Aim: among 9 crystals of space group P-3m1, find one with a volume per atom of 27.9 Å³, within 0.7 Å³. Candidates are calculated one by one with r2SCAN in VASP.

The mean atomic mass is already known for each candidate:

```
candidate  mean atomic mass (u)
CsAu3Se2                 146.96
MgZn2O3                   33.84
Li2HfN2                   44.08
MgCd2O3                   49.52
Ti2MoN3                   38.95
Nb4AlRuC2                 65.46
MgHg2O3                   78.91
In4Au3Sn2                143.07
Pb2SeS                   131.36
```

The choice of candidate relies on earlier results for crystals of space group P-3m1, in which a higher mean atomic mass mostly came with a larger volume per atom.

Starting with MgZn2O3, the volume per atom comes out as 9.6 Å³.

Since the value is below the target, Pb2SeS follows, with its higher mean atomic mass of 131.36 u. It gives 28.0 Å³.

The target was 27.9 Å³, and this crystal meets it. Search stopped after two runs.